Si3Sn (P-4m2): solving for the biaxial strain in the (001) plane at a wanted band gap

The aim is the biaxial strain in the (001) plane at which Si3Sn (P-4m2) has a band gap of 0.17 eV (tolerance 0.01 eV). Runs were done with PBE in CP2K. There are no runs outside -0.8, 0, +0.8 and +1.6 %, so intermediate settings cannot be checked.

Starting at 0 % gives 0.27 eV.

Above the target, and one run cannot tell which way to move. At -0.8 %: 0.17 eV.

That is close enough to 0.17 eV to be within the tolerance, so no further runs are needed.